### A crystal with a chosen mean nearest-neighbour distance among crystals of space group Imm2 that contain germanium

Among 13 crystals of space group Imm2 that contain germanium, we look for a crystal whose mean nearest-neighbour distance equals 2.507 Å within 0.030 Å. Each candidate is calculated in turn with r2SCAN in GPAW.

The table below lists the mean atomic mass of each candidate, which is known beforehand.

```
candidate,mean atomic mass (u)
CaGe6N8,39
Au2GeSe3,117
SrGe6N8,42
GeSn5C4,71
SiGe,50
Si2Ge,43
SiGe2,58
Pd3PtSiGe3,95
TiTaVGe3,83
Si3GeSn2,66
Ge3C,57
Si3Ge5Sn2,68
Ta2Mo2Si7Ge,69
```

The choice follows a trend from earlier results for crystals of space group Imm2 that contain germanium: those with a higher mean atomic mass mostly show a larger mean nearest-neighbour distance. For Si3Ge5Sn2, the first candidate, we obtain a mean nearest-neighbour distance of 2.452 Å. Being below the target, this points to a crystal with a higher mean atomic mass, and GeSn5C4, at 71 u, yields 2.233 Å. The calculation for GeSn5C4 runs against the rule of thumb and moves away from the target, so factors besides mean atomic mass play a role. We continue. Since the result is too low, the next candidate has a higher mean atomic mass. For Pd3PtSiGe3 (95 u), we obtain 2.519 Å. This crystal meets the requirement, and no further candidates need checking.